HfSnS4 (P3m1): reaching a target volume per atom by varying the share of S replaced by Se

Question: at which share of S replaced by Se does the volume per atom of HfSnS4 (P3m1) reach 23.484 Å³, within 0.100 Å³? Calculations with MACE-MPA-0+D3(BJ) in MACE answer it. Runs are available only at 0, 37.5, 50, 87.5 and 100 %.

The search starts at 100 %. The result is 25.513 Å³. Since the first value was too high and came from an end setting, the search can only move one way. It moves to 87.5 %, which gives 25.168 Å³. A linear estimate from the last two runs puts the target at about 26 %. The next run is at 37.5 %, the nearest setting. Result: 23.133 Å³. A straight line through the last two runs reaches the target at about 46 %. The nearest setting available is 50 %. It gives 23.445 Å³. The run at 50 % gives 23.445 Å³, which meets the target. Total: four runs.